Goal: find the biaxial strain in the (10-10) plane at which the mean nearest-neighbour distance of GaInAs2 (P3m1) reaches 2.528 Å, within 0.002 Å. We run PBE calculations in VASP. The setup allows runs at -3, -2, -1 and 0 % and at no other settings.

First run at 0 %: 2.543 Å. So far the value is too high, and stretching a crystal usually moves its atoms apart. This points to -1 % as the next setting. It gives 2.528 Å. That is within the tolerance. The search takes two runs in total.